In this exercise, the surface energy of 10 films that contain gallium is calculated candidate by candidate with PBE in VASP, until one is found at 1.41 J/m² within 0.06 J/m².

Earlier work has established the mean nearest-neighbour distance of all candidates. The values are as follows.

```json
[
  {"candidate": "GaAuTeS(11-20)", "crystal structure": "R3m", "film": "4.3 Å", "mean nearest-neighbour distance (Å)": 2.395},
  {"candidate": "Sc2GaN3(10-10)", "crystal structure": "P-3m1", "film": "5.5 Å", "mean nearest-neighbour distance (Å)": 1.969},
  {"candidate": "GaNi2Bi(100)", "crystal structure": "Pmn2_1", "film": "8.1 Å", "mean nearest-neighbour distance (Å)": 2.493},
  {"candidate": "Ga5As4P(11-20)", "crystal structure": "R3m", "film": "4.0 Å", "mean nearest-neighbour distance (Å)": 2.397},
  {"candidate": "GaRu2P(100)", "crystal structure": "P2_1", "film": "4.8 Å", "mean nearest-neighbour distance (Å)": 2.363},
  {"candidate": "GaIn4Sb3As2(11-20)", "crystal structure": "R3m", "film": "4.5 Å", "mean nearest-neighbour distance (Å)": 2.663},
  {"candidate": "Ga4InSb5(11-20)", "crystal structure": "R3m", "film": "4.5 Å", "mean nearest-neighbour distance (Å)": 2.668},
  {"candidate": "GaAlN2(11-20)", "crystal structure": "R-3m", "film": "5.9 Å", "mean nearest-neighbour distance (Å)": 1.932},
  {"candidate": "GaAlSb2(010)", "crystal structure": "Pmc2_1", "film": "22.7 Å", "mean nearest-neighbour distance (Å)": 2.679},
  {"candidate": "Al2GaIn2Sb5(100)", "crystal structure": "Imm2", "film": "9.1 Å", "mean nearest-neighbour distance (Å)": 2.721}
]
```

Among films that contain gallium, a larger mean nearest-neighbour distance has mostly gone together with a lower surface energy in earlier results. We use this tendency to choose among the candidates.

1. The first candidate is GaAlSb2(010). Its surface energy comes out as 0.46 J/m².
2. Too low a value calls for a smaller mean nearest-neighbour distance. The next candidate is GaRu2P(100), at 2.363 Å, and it yields 1.33 J/m².
3. This is too low, so a crystal with a smaller mean nearest-neighbour distance is taken next: Sc2GaN3(10-10), with a mean nearest-neighbour distance of 1.969 Å. It gives 1.80 J/m².

With these results in hand, the search ends without a match. Taken together with the rule that guided the search, the evidence places the wanted crystal's mean nearest-neighbour distance between 1.969 Å and 2.363 Å, yet none of the untried candidates falls in that interval. The closest value found was that of GaRu2P(100), at 1.33 J/m².